**Search among crystals that contain oxygen for a target volume per atom**

Which of 13 crystals that contain oxygen has a volume per atom of 8.38 Å³, within 0.30 Å³? Candidates are run in turn with rVV10 in VASP 6.6.1. Candidates and their known mean atomic masses:

```
candidate                  mean atomic mass (u)
MgCd3Sn2O6 (P4mm)                          57.9
CdCu2SnO4 (P4mm)                           52.8
FeH2O2 (P-3m1)                             18.0
NbSO (Pm)                                  47.0
CdGe2SnO5 (P3m1)                           50.7
ZrSnPb2O6 (P4mm)                           72.0
NiO (rock salt)                            37.3
Si3GeO8 (Cmmm)                             23.7
InAuO2 (P4/mmm)                            85.9
BaSnO3 (cubic perovskite)                  60.8
TiSnPb2O6 (P4mm)                           67.7
WMoO6 (Pm)                                 47.0
CrMoO6 (Pm)                                30.5
```

Earlier results for crystals that contain oxygen show that those with a higher mean atomic mass mostly have a larger volume per atom. This guides the choice of candidates.

1. Starting with CdGe2SnO5, the calculated volume per atom is 15.05 Å³.
2. The value exceeds the target. Next is FeH2O2, which has a lower mean atomic mass (18.0 u). Result: 8.34 Å³.

This crystal meets the target, and no further candidates need to be checked.